Our task is to find, among 10 films that contain calcium, a crystal with an ionisation energy of 5.7 eV, within 0.2 eV. Each candidate gets its own PBE calculation in VASP 6.6.1.

Earlier calculations tell us the band gap of all the candidates. Let us write them down.

\begin{tabular}{lrrr}
\hline
candidate & crystal structure & film & band gap (eV) \\
\hline
CaMg2ZnO4(001) & – & 9 Å, Ca at the surface & 1.21 \\
Ca2NCl(11-20) & P-3m1 & 5.4 Å & 0.45 \\
SrCaH4(100) & Pmn2\_1 & 5.6 Å & 3.24 \\
CaMg2Sn2S5(100) & I4/mmm & 4.0 Å & 2.15 \\
CaAl2GaAs(11-20) & P3m1 & 4.2 Å & 0.65 \\
CaPbO2(100) & Pmma & 4.9 Å & 2.10 \\
KCaCO3F(11-20) & P-6m2 & 5.2 Å & 3.84 \\
CaZrPN(11-20) & R3m & 7.1 Å & 0.82 \\
Ca2ClF3(11-20) & R3m & 5.9 Å & 4.98 \\
CaCdF4(100) & Pmmn & 5.8 Å & 3.60 \\
\hline
\end{tabular}

Here the band gap helps us. For films that contain calcium, earlier results show that a larger band gap mostly means a higher ionisation energy, so we pick candidates accordingly.

First up is SrCaH4(100). It comes out at 4.4 eV.

That lands too low. We choose Ca2ClF3(11-20), which has a larger band gap of 4.98 eV, and get 6.6 eV.

If we draw a straight line through the last two points, the target sits near a band gap of 4.27 eV. The closest remaining candidate is KCaCO3F(11-20), at 3.84 eV, and it gives 5.6 eV.

That is the one we want, so we stop the search after three runs.